This search looks for the strain along [001] under uniaxial stress that gives Zr3Ti4N7 (C2/m) a transverse strain of -0.18 %, to within 0.04 %. Each run is a PET-OMAD-S calculation in UPET. Runs can be made at -1.6, -0.8, +0.8 and +1.6 % only.

The first run, at +1.6 %, gives -0.39 %. The last result was too low. In general, a crystal that is stretched in one direction usually shrinks across it. This led to -0.8 % as the next setting, with a result of 0.20 %. A straight line through the last two runs reaches the target at about +0.75 %. The nearest available setting is +0.8 %. It gives -0.20 %. This is within the tolerance, and the search ended.